Which of 12 crystals that contain aluminium has a transverse speed of sound of 2.10 km/s, to within 0.10 km/s? We calculate the transverse speed of sound with SevenNet-0 in SevenNet 0.13.0, one candidate at a time.

The mean atomic mass is already known for every candidate and is listed below.

| candidate | structure | mean atomic mass (u) |
|---|---|---|
| LuAlGa2O6 | R3 | 43.7 |
| Al4CdCuO8 | F-43m | 29.4 |
| Al3SbAs2 | P3m1 | 58.8 |
| Al2GaInO6 | Pm | 33.5 |
| Al5NiCu4 | C2/m | 44.8 |
| Al4NiAg3 | R-3m | 61.3 |
| CaZrAl2O6 | P4/mmm | 28.1 |
| ZnAl3 | P6_3/mmc | 36.6 |
| ScAl2N3 | I-4m2 | 23.5 |
| Al4As3P | P3m1 | 45.5 |
| Al2In3As4P | R3m | 72.9 |
| Al3Cu5 | P2/m | 49.8 |

In earlier results for crystals that contain aluminium, candidates with a higher mean atomic mass have mostly had a lower transverse speed of sound, which points the search in a useful direction.

We start with Al5NiCu4, whose transverse speed of sound comes out as 2.35 km/s. That is too high, so next we take a crystal with a higher mean atomic mass: Al4As3P, whose mean atomic mass is 45.5 u. It gives 3.25 km/s. Contrary to the rule of thumb, Al4As3P takes us further from the target. The mean atomic mass is clearly not the only factor, and the search goes on. To bring the value down, we pick Al4NiAg3, whose mean atomic mass of 61.3 u is higher. This yields 2.05 km/s. That matches 2.10 km/s within the tolerance, so this crystal is the one sought, found after three runs.